The strain along [100] under uniaxial stress that gives Ga3In3Se4S2 (Cm) a chosen band gap

The search varies the strain along [100] under uniaxial stress until the band gap of Ga3In3Se4S2 (Cm) matches 1.11 eV within 0.01 eV, using r2SCAN+D3(BJ) in VASP. Only the settings -3, -2, -1 and 0 % are available for this search.

The initial setting is 0 %, and the result is 1.17 eV. The first result, from a setting at the end of the range, lies above the target. The remaining settings all lie on one side, and the search picks −2 % from them. This run returns 1.03 eV. A linear estimate from the last two runs puts the target near −0.9 %. The run at −1 %, the closest setting available, gives 1.10 eV. This lies within the tolerance, so the search stops here.